# Identifying a crystal with a specified density among crystals of space group Pmc2_1 that contain phosphorus

Among 10 crystals of space group Pmc2_1 that contain phosphorus, we searched for one with a density of 5.092 g/cm³ to within 0.090 g/cm³. Each candidate was calculated in turn with PBEsol as implemented in Quantum ESPRESSO. The mean atomic mass of each candidate is already known and is listed below.

| candidate | mean atomic mass (u) |
|---|---|
| GaBPN | 31.4 |
| GaInAsP | 72.6 |
| GaAlP2 | 39.7 |
| InBPN | 42.7 |
| Mn2AsP | 53.9 |
| AlInP2 | 50.9 |
| Al2AsP | 40.0 |
| B2PN | 16.7 |
| Ga2PN | 46.1 |
| AlBPN | 20.7 |

For crystals of space group Pmc2_1 that contain phosphorus, earlier results indicate that the density is mostly higher where the mean atomic mass is higher. The choice of candidates follows this trend.

1. We started with Mn2AsP, which gave 7.100 g/cm³.
2. Since the value was above the target, we chose a crystal with a lower mean atomic mass. The choice was GaBPN, at 31.4 u, which gave 4.452 g/cm³.
3. From the last two results, a linear estimate puts the target at a mean atomic mass of roughly 36.8 u. Among those left, GaAlP2 is nearest with 39.7 u. It yielded 3.245 g/cm³.
4. Contrary to the rule of thumb, GaAlP2 moved the result away from the target. Factors other than the mean atomic mass must also play a part. Since the value was below the target, we chose a crystal with a higher mean atomic mass. The choice was Ga2PN, at 46.1 u, which gave 5.009 g/cm³.

It is therefore the crystal that was looked for. The search required four runs.